### Finding the strain along [0001] under uniaxial stress that gives Ga4InAs2P3 (R3m) the wanted mean nearest-neighbour distance

In this exercise, the strain along [0001] under uniaxial stress is varied until the mean nearest-neighbour distance of Ga4InAs2P3 (R3m) lies within 0.0010 Å of 2.4546 Å. The mean nearest-neighbour distance is calculated with PBE in VASP. For this exercise, the available settings are limited to 0, +1, +2 and +3 %.

The search begins at +1 %, which gives 2.4462 Å. So far the result is too low, and it is known that stretching a crystal usually moves its atoms apart. The search therefore continues with +2 % and obtains 2.4548 Å. Since this is within the tolerance, no further runs are needed. In total the search took two runs.